Let us ask at what biaxial strain in the (111) plane the density of ScSe (rock salt) equals 5.041 g/cm³, allowing a tolerance of 0.007 g/cm³. The answer comes from calculations with SevenNet-0, made in SevenNet 0.13.0. Calculations are available only at the following settings: -4.5, -3, -1.5 and 0 %.

A first calculation at −4.5 % yields 5.146 g/cm³.
It helps here to recall that stretching a crystal usually lowers its density. The value obtained so far is too high, so the next run uses −1.5 %, on the side this indicates, and yields 5.043 g/cm³.
The result meets the target of 5.041 g/cm³ within the tolerance, which ends the search after two runs.